### Setting the pressure for a target mean nearest-neighbour distance in SrCl2 (fluorite)

The task is to find the pressure at which SrCl2 (fluorite) has a mean nearest-neighbour distance of 2.9967 Å, within 0.0020 Å. Calculations with optB88-vdW, run in CP2K, provide the answer. The available runs cover 0, 0.5, 1 and 1.5 GPa and nothing in between.

We start at 0 GPa and obtain 3.0319 Å. The value so far is too high. Since pressure usually brings the atoms closer together, the next setting to try is 1 GPa, which gives 3.0071 Å. A linear estimate based on the last two runs lands at about 1.42 GPa, so the next run uses 1.5 GPa, the nearest available setting. It gives 2.9958 Å. This lies close enough to the target to end the search.